I ask at which biaxial strain in the (001) plane the mean nearest-neighbour distance of InSb (I-4m2) reaches 2.997 Å, within 0.003 Å, and answer this with PET-OMAD-S calculations in UPET. The settings available to me were -1, -0.5, 0, +0.5 and +1 %, and I have no results in between.

I start at 0 % and obtain 3.009 Å. At this point my result was too high. It is known that stretching a crystal usually moves its atoms apart, so the next setting I chose was −0.5 %, and it yielded 2.995 Å. The run at −0.5 % gives 2.995 Å and thus meets the target. In total, I needed two runs.